The work function of films that contain scandium and a search for a chosen value

We are looking for a crystal among 9 films that contain scandium whose work function is 4.55 eV to within 0.03 eV. The work function is calculated for one candidate after another, using LDA in GPAW 26.7.0.

For each candidate, the mean nearest-neighbour distance is known from previous calculations. These values are collected here.

```
candidate        crystal structure                     film  mean nearest-neighbour distance (Å)
ScCoSi(010)                   Pnma                    5.9 Å                                 2.36
SrScSi2(100)                     –   9 Å, Sc at the surface                                 2.70
LiSc(0001)                       –  10 Å, Sc at the surface                                 3.05
Y3Sc2N5(001)                     –  12 Å, Sc at the surface                                 2.22
ScZr2C3(001)                I4/mmm                   13.8 Å                                 2.27
ScCoTeSe(11-20)               P3m1                    7.4 Å                                 2.42
YSc(001)                         –  10 Å, Sc at the surface                                 3.22
ScRuGe(10-10)                P-62m                   11.9 Å                                 2.54
ScSb(110)                rock salt                   10.2 Å                                 2.83
```

For films that contain scandium, earlier results show that the mean nearest-neighbour distance and the work function mostly move in opposite directions, so that a larger mean nearest-neighbour distance goes with a smaller work function. We used this trend to pick the next candidate.

First we calculate SrScSi2(100), which gives 4.10 eV. We need to bring the value up, so the next crystal should have a smaller mean nearest-neighbour distance. We pick ScCoTeSe(11-20) (2.42 Å) and get 4.56 eV. This crystal is therefore the one we set out to find, with 4.55 eV as the target, and no further candidates needed checking.